**Search over pressure for a target mean nearest-neighbour distance in Li4GeCO6 (C2)**

The aim here is to find the pressure at which the mean nearest-neighbour distance of Li4GeCO6 (C2) reaches 1.6262 Å within 0.0020 Å, using r2SCAN calculations in the unnamed code. Runs are available at 0, 4, 8, 12 and 16 GPa and at no other settings, which means the setting in question can only be one of these.

The initial run is made at 0 GPa and gives 1.6376 Å.

It is known that pressure usually brings the atoms closer together. With the current value too high, this pointed the search toward 4 GPa, and the run there gave 1.6266 Å.

Since the value is within the tolerance, the search ends at this run, having used two runs in total.